Determination of the strain along [0001] under uniaxial stress at which Zn3Cd2Se2S3 (R3m) attains a target volume per atom

Target: a volume per atom of 22.828 Å³ (tolerance 0.010 Å³) for Zn3Cd2Se2S3 (R3m), adjusted through the strain along [0001] under uniaxial stress. Method: PBEsol, VASP 6.6.1. Within this data set, the setting takes the values 0, +0.8, +1.6 and +2.4 % only.

A first run was made at +2.4 %. It gives 22.907 Å³. It is known that stretching a crystal usually gives it more volume. As the value so far is too high, the next run used +0.8 % and yielded 22.753 Å³.

A straight line through the last two runs reaches the target at about +1.58 %. The nearest available setting is +1.6 %, which gives 22.829 Å³. This meets the target within the tolerance, so the search terminates.